# Finding the biaxial strain in the (001) plane at which NbWO5 (Amm2) reaches a target mean nearest-neighbour distance

Using PBE in CP2K, I look for the biaxial strain in the (001) plane at which NbWO5 (Amm2) reaches a mean nearest-neighbour distance of 1.934 Å, within 0.003 Å. Available settings: -2.4, -1.2, 0, +1.2 and +2.4 %. Calculations at other settings are not possible.

The first run, at 0 %, gives 1.919 Å. So far the result is too low. Because stretching a crystal usually moves its atoms apart, the next run used +2.4 %. It gives 1.942 Å. A linear estimate from the two latest runs gives about +1.6 %. The closest setting I can use is +1.2 %. It gives 1.932 Å. It matches the target of 1.934 Å within the tolerance. Search complete.